Crystals of space group Fd-3m: screening by maximum zone-centre phonon frequency without LO shift

Which of these 9 crystals of space group Fd-3m reaches a maximum zone-centre phonon frequency without LO shift of 362.3 cm⁻¹ within 9.0 cm⁻¹? Running them in turn with r2SCAN in GPAW. The table lists the volume per atom for each candidate. These values come from earlier calculations.

```
candidate  volume per atom (Å³)
LiIn                      19.77
LiPb                      25.29
LiCd                      18.53
MgZn                      17.17
LiGa                      14.95
LiZn                      14.25
ZnAu                      16.12
LiAl                      16.06
ZnCd                      18.36
```

Earlier results on crystals of space group Fd-3m: as the volume per atom rises, the maximum zone-centre phonon frequency without LO shift mostly falls. A larger volume per atom usually means a lower maximum zone-centre phonon frequency without LO shift. This guides which candidate to try.

First candidate: ZnAu. Maximum zone-centre phonon frequency without LO shift: 138.2 cm⁻¹. Under target, so smaller volume per atom next. Candidate LiZn, volume per atom 14.25 Å³. Result: 405.9 cm⁻¹. From the last two results, a straight line points to a volume per atom of about 14.55 Å³. Ran LiGa (14.95 Å³): 360.5 cm⁻¹. This is the crystal we were looking for. The search ends.